## Finding a target lattice parameter a among crystals of the CsCl type

Calculations in the unnamed code with r2SCAN+SOC give the lattice parameter a of one candidate at a time. The search covers 8 crystals of the CsCl type. The target is 4.087 Å, within 0.040 Å. The mean atomic mass of each candidate is already known:

| candidate | mean atomic mass (u) |
|---|---|
| CsBr | 106.4 |
| TiRu | 74.5 |
| LaZn | 102.1 |
| BaZn | 101.4 |
| NbRu | 97.0 |
| LaAl | 82.9 |
| TaRu | 141.0 |
| VRu | 76.0 |

For crystals of the CsCl type, earlier results help. When the mean atomic mass is higher, the lattice parameter a is mostly larger as well. The choice follows this trend.

The first candidate is VRu. Its lattice parameter a comes out at 2.986 Å.

That is too low. So a crystal with a higher mean atomic mass comes next: CsBr, whose mean atomic mass is 106.4 u. It gives 4.324 Å.

Draw a straight line through the last two results. It reaches the target near a mean atomic mass of 101.0 u. The closest remaining candidate is BaZn (101.4 u), which gives 4.079 Å.

It meets the tolerance. This crystal is the answer, found after three runs.